Our question: at what biaxial strain in the (0001) plane does the mean nearest-neighbour distance of Te (P3_121) reach 2.8781 Å, within 0.0010 Å? We answer it with PBE calculations in VASP. Keep in mind that we cannot pick any setting we like. Runs exist for -2, -1, 0, +1 and +2 % and nothing else.

First try: 0 %. This gives 2.8927 Å. The result lies above the target. One run gives no direction, so we test -2 %. That gives 2.9067 Å.

A linear estimate gives about +2.1 %. We pick +2 %, the closest available setting. The run gives 2.8785 Å. This is close enough to the target of 2.8781 Å. We stop here.